Among 12 crystals of three elements, I looked for one with a maximum zone-centre phonon frequency without LO shift of 378.10 cm⁻¹ within 8.00 cm⁻¹, calculating the maximum zone-centre phonon frequency without LO shift with MACE-MPA-0 in MACE for one candidate at a time.

For all candidates the mean atomic mass is available beforehand. I list it in the following table.

| candidate | mean atomic mass (u) |
|---|---|
| CaPbP (P-6m2) | 92.8 |
| InCu6Sn (P4/mmm) | 76.9 |
| AlAg6As (Pmm2) | 93.6 |
| MgSeO (R3) | 39.8 |
| Hf3P2S3 (P-62m) | 86.7 |
| TaNiSi4 (R-3m) | 58.7 |
| Co4PtSi10 (C2/m) | 47.4 |
| AlCoCu2 (P4mm) | 53.3 |
| Ga2AsP (P-4m2) | 61.3 |
| ZrTaGe2 (P4/mmm) | 104.4 |
| MnFe2Ni5 (Cmmm) | 57.5 |
| NiCu2Ru (Pmm2) | 71.7 |

Within crystals of three elements, earlier calculations show that the maximum zone-centre phonon frequency without LO shift mostly moves against the mean atomic mass, such that a higher mean atomic mass means a lower maximum zone-centre phonon frequency without LO shift. The search followed this trend. My first calculation was for CaPbP, giving 154.88 cm⁻¹. That is too low. Moving to a lower mean atomic mass, I calculated MgSeO, whose mean atomic mass is 39.8 u, and found 485.60 cm⁻¹. Drawing a straight line through the two most recent points, I expect the target at a mean atomic mass of roughly 57.0 u. I therefore calculated MnFe2Ni5, whose mean atomic mass of 57.5 u is the closest left, and obtained 280.38 cm⁻¹. A straight line through the last two results puts the target at a mean atomic mass of about 49.1 u. Of the remaining candidates, Co4PtSi10 comes closest, at 47.4 u, and it gave 371.60 cm⁻¹. This crystal is therefore the one I was looking for.